Goal: among 10 crystals of two elements, find one with a minimum direct gap of 2.89 eV, within 0.30 eV. Minimum direct gap is calculated one candidate at a time with B3LYP in VASP. These calculations start from structures relaxed with r2SCAN+D3(BJ).

Known mean atomic mass for each candidate:

| candidate | structure | mean atomic mass (u) |
|---|---|---|
| CF4 | C2/c | 18 |
| CCl4 | C2/c | 31 |
| RuS2 | Pa-3 | 55 |
| GeF4 | C2/c | 30 |
| SiF4 | C2/c | 21 |
| CBr4 | C2/c | 66 |
| CI4 | C2/c | 104 |
| SnF4 | C2/c | 39 |
| RuS2 | Pnnm | 55 |
| Te2C | Pa-3 | 89 |

Among crystals of two elements, earlier results link a higher mean atomic mass to a smaller minimum direct gap in most cases. The search uses this to pick the next candidate. The first crystal calculated is CCl4, with a minimum direct gap of 6.28 eV. Result too high. Next candidate RuS2 (Pa-3), mean atomic mass 55 u, higher than before. Result 2.62 eV. That matches the target of 2.89 eV, so this crystal is the answer. Search closed after two runs.